To find which of 12 crystals of space group Cm reaches a Young's modulus of 178 GPa within 5 GPa, candidates are calculated in turn with PET-OMAD-S in UPET.

For each candidate, the mean nearest-neighbour distance has been computed before. The following table lists these values.

| candidate | mean nearest-neighbour distance (Å) |
|---|---|
| Ga6As4PN | 2.261 |
| Ge3TeSeS | 2.609 |
| K3NaAg8S6 | 2.624 |
| Al2Ga2Se5S | 2.404 |
| Sc4Zn4Cd2PdPt | 2.698 |
| YAlGaN3 | 1.970 |
| AlGa4Sb4As | 2.576 |
| Al4Sb2AsP | 2.474 |
| Si8Ge6SnC | 2.267 |
| Si2GeSn3C6 | 1.964 |
| Zn4TeSe3 | 2.458 |
| AlGaIn4P6 | 2.460 |

Earlier results for crystals of space group Cm show that those with a larger mean nearest-neighbour distance mostly have a lower Young's modulus. This trend guides the choice of the next candidate.

For Al4Sb2AsP, the first candidate, the result is 83 GPa. To raise the value toward the target, we move to a smaller mean nearest-neighbour distance with YAlGaN3, whose mean nearest-neighbour distance is 1.970 Å. Its result is 175 GPa. This crystal is therefore the one that was looked for, and the search ends here.